The substitution energy of vanadium-doped crystals: a targeted search

Which of 10 vanadium-doped crystals has a substitution energy of 3.6 eV, within 0.1 eV? The substitution energy was calculated for one candidate at a time with r2SCAN+D3(BJ) in VASP. Values of the change in volume per atom from earlier calculations are available for all candidates and are shown in the table.

```json
[
  {"candidate": "SnS2", "crystal structure": "CdI2 type", "defect": "V-doped, cell of 27 atoms", "change in volume (%)": -2.08},
  {"candidate": "TiTe2", "crystal structure": "CdI2 type", "defect": "V-doped, cell of 27 atoms", "change in volume (%)": -0.46},
  {"candidate": "ZrHf3Se3S5", "crystal structure": "Cm", "defect": "V-doped, cell of 24 atoms", "change in volume (%)": -2.11},
  {"candidate": "WS2", "crystal structure": "P6_3/mmc", "defect": "V-doped, cell of 24 atoms", "change in volume (%)": -1.10},
  {"candidate": "ZrSe2", "crystal structure": "CdI2 type", "defect": "V-doped, cell of 27 atoms", "change in volume (%)": -2.68},
  {"candidate": "TiSnS4", "crystal structure": "P-3m1", "defect": "V-doped, cell of 24 atoms", "change in volume (%)": -0.84},
  {"candidate": "ZrHfTeS3", "crystal structure": "P3m1", "defect": "V-doped, cell of 24 atoms", "change in volume (%)": -3.13},
  {"candidate": "ZrPt2Se6", "crystal structure": "P-3m1", "defect": "V-doped, cell of 36 atoms", "change in volume (%)": -2.67},
  {"candidate": "W2Se3S", "crystal structure": "P3m1", "defect": "V-doped, cell of 24 atoms", "change in volume (%)": -0.80},
  {"candidate": "WMoTe2Se2", "crystal structure": "P3m1", "defect": "V-doped, cell of 24 atoms", "change in volume (%)": -0.55}
]
```

In earlier results for vanadium-doped crystals, crystals with a larger change in volume per atom have mostly shown a lower substitution energy. This observation is used to choose among the candidates.

1. Starting with V-doped TiSnS4, the result is 1.9 eV.
2. The value lies below the target. V-doped SnS2, whose change in volume per atom is smaller at -2.08 %, is therefore calculated next and gives -0.5 eV.
3. Contrary to the rule of thumb, the result for V-doped SnS2 moved away from the target, so the change in volume per atom is evidently not the only factor. The search continues. The next candidate is V-doped ZrHfTeS3, selected for its smaller change in volume per atom of -3.13 %, since the previous value was too low. Its result is 3.6 eV.

The result falls within the tolerance, so this crystal is the one that was looked for, and the search ends after three runs.